Thickness of a film with (100) faces needed for a chosen work function in Mg4ZnPd (C2/m)

Question: at which thickness of a film with (100) faces does the work function of Mg4ZnPd (C2/m) reach 3.536 eV, within 0.020 eV? We answer this with PBE calculations in VASP. Only the settings 5, 10, 15.1 and 20.1 Å are available for runs.

At 20.1 Å, the first calculation gives 3.207 eV. Run one sat at the edge of the available settings. The value it gave was too low. So the search can only move one way from here. Next up is 15.1 Å, which gives 3.249 eV. Not far enough yet. Continuing in the same direction, we try 5 Å. This gives 3.535 eV. That is within the tolerance of the target. The search ends here.

The runs above are summed up in the next table. Rows follow the order of the runs.

```
thickness (Å),work function (eV)
20.1,3.207
15.1,3.249
5,3.535
```